### Step by step: reaching a chosen strain normal to the plane in TiNbSiGe (Pmm2) by changing the biaxial strain in the (001) plane

Using PBE in CP2K, we calculate the strain normal to the plane of TiNbSiGe (Pmm2) at several settings of the biaxial strain in the (001) plane, looking for the one that gives -1.398 % within 0.200 %. Runs are available at -2, -1, +1 and +2 % and at no other settings.

Our starting point is -1 %, which gives 0.861 %. A value that is too high can be corrected with some basic physics: a crystal that is stretched in a plane usually gets thinner across it. So we move to +2 %. This gives -1.711 %. Now the target is bracketed by -1 % and +2 %. A run at +1 %, between the two, gives -0.838 %. This search does not succeed. The neighbouring settings +1 % and +2 % give results on either side of the target of -1.398 %, but both are outside the tolerance. The closer result belongs to +2 %, at -1.711 %. Joining the two results with a straight line, we would expect the target at about +1.6 %.